The search covers 11 crystals of space group Imma and seeks a minimum direct gap of 1.0 eV, within 0.1 eV. Each step is one PBE calculation in CP2K 2026.2.

Earlier calculations give the formation energy of each candidate:

```
candidate	formation energy (eV/atom)
Si5Ge2	0.012
Mg2TiO4	-2.818
Si5C2	0.311
PtSnSe4	-0.371
SrSnO3	-2.106
YAlO3	-3.283
Mg2SnO4	-2.146
GaInCdO4	-1.497
HfSnS4	-0.927
BaZrGe2O7	-2.160
InGaZnO4	-1.576
```

Guide: among crystals of space group Imma, earlier results link a higher formation energy with a smaller minimum direct gap in most cases.

1. BaZrGe2O7 is calculated first and gives 1.6 eV.
2. Since the value is too high, the next candidate has a higher formation energy: InGaZnO4, with -1.576 eV/atom. Result: 1.5 eV.
3. The value exceeds the target, so the choice moves to a higher formation energy. HfSnS4 (-0.927 eV/atom) gives 0.2 eV.
4. The last two results give a linear estimate of about -1.326 eV/atom for the formation energy. Among the rest, GaInCdO4 (-1.497 eV/atom) is nearest. It gives 1.0 eV.

With this result the target 1.0 eV is met, and this crystal is the answer.